Searching crystals of two elements for a target minimum direct gap

We seek, among 9 crystals of two elements, a crystal whose minimum direct gap equals 1.3 eV to within 0.2 eV. Each candidate is computed in turn with rSCAN in VASP 6.6.1. Geometry relaxation had been carried out with r2SCAN before these calculations. The table below lists the known mean atomic mass of every candidate.

| candidate | structure | mean atomic mass (u) |
|---|---|---|
| CdAs2 | I4_122 | 87 |
| Ba2S3 | I4_1md | 74 |
| InSe | I4/mcm | 97 |
| NaH | rock salt | 12 |
| Al2Ru | Fddd | 52 |
| SrF2 | fluorite | 42 |
| SiC | R3m | 20 |
| SnO2 | P3_121 | 50 |
| Y2O3 | P4_2/mcm | 45 |

Earlier results for crystals of two elements indicate that those with a higher mean atomic mass mostly have a smaller minimum direct gap, which is used to guide the search.

We begin with SrF2, obtaining 7.6 eV. Since the value is too high, InSe is tried next, having a higher mean atomic mass of 97 u. It yields 0.2 eV. The linear estimate for mean atomic mass is about 89 u. Of the remaining candidates, CdAs2 (87 u) is nearest and returns 1.1 eV. This identifies the crystal sought, which concludes the search.